We search 10 crystals that contain phosphorus for a band gap of 1.28 eV, with a tolerance of 0.07 eV. Candidates are calculated one by one using PBE in SIESTA.

Below, the candidates are listed with their known mean atomic mass.

| candidate | mean atomic mass (u) |
|---|---|
| LaRu2P2 (I4/mmm) | 80.60 |
| Pd3AsP (Pmm2) | 85.03 |
| AlBP2 (P-4m2) | 24.93 |
| LiMnPO4 (I-4) | 22.41 |
| CaFeCoP2 (I-4m2) | 43.36 |
| MgVPCl (P4/mmm) | 35.42 |
| NbP (WC type) | 61.94 |
| Al3Ga2In2P7 (I-4m2) | 47.63 |
| Al8AsP7 (R3m) | 31.72 |
| Al2AsP (P2_1/m) | 39.96 |

Earlier results for crystals that contain phosphorus show that those with a higher mean atomic mass mostly have a smaller band gap. This guides the choice of the next candidate. Starting with Pd3AsP, we get 0.00 eV. This is too low, so the next candidate has a lower mean atomic mass: NbP, with 61.94 u. It gives 0.00 eV. We need a higher value and therefore a lower mean atomic mass. The next candidate, MgVPCl (35.42 u), yields 0.00 eV. Since the value is below the target, the next choice is LiMnPO4, whose mean atomic mass is lower at 22.41 u. The result is 2.73 eV. The last two results, joined by a straight line, point to a mean atomic mass near 29.32 u. Running Al8AsP7, whose mean atomic mass of 31.72 u is the nearest among those left, gives 1.25 eV. The result matches the target of 1.28 eV, so this is the crystal sought. The search ends after five runs.